Calculations with HSE06 in the unnamed plane-wave code are used to search 10 crystals that contain aluminium. The target is a minimum direct gap of 2.1 eV, with a tolerance of 0.2 eV. One candidate is calculated at a time. The geometries were not relaxed with the same method. They had been relaxed with r2SCAN in advance.

For every candidate, the mean atomic mass is already known. The table lists it.

\begin{tabular}{lrr}
\hline
candidate & structure & mean atomic mass (u) \\
\hline
LaScAl2O6 & R32 & 33 \\
AlInAsP & R3m & 62 \\
SrTiAl2O6 & P4/mmm & 29 \\
BaNb2Al2Pb3O12 & I4mm & 60 \\
LaAl2BiO6 & R32 & 50 \\
Sc2AlN3 & Immm & 26 \\
LiAlTe2 & P3m1 & 72 \\
GaAlAs2 & P3m1 & 62 \\
LaLuAl2O6 & I-42m & 46 \\
Al4SbAs2P & R3m & 51 \\
\hline
\end{tabular}

Among crystals that contain aluminium, a higher mean atomic mass mostly goes with a smaller minimum direct gap. We use this to guide the search.

A first calculation, for LaScAl2O6, gives a minimum direct gap of 5.6 eV.

The result lies above the target. We therefore turn to a crystal with a higher mean atomic mass: AlInAsP, at 62 u. Its value is 1.6 eV.

Drawing a straight line through the last two points, we expect the target at a mean atomic mass of roughly 58 u. We take BaNb2Al2Pb3O12 (60 u), the nearest remaining. The result is 2.1 eV.

With this result the target is met. The search ends here.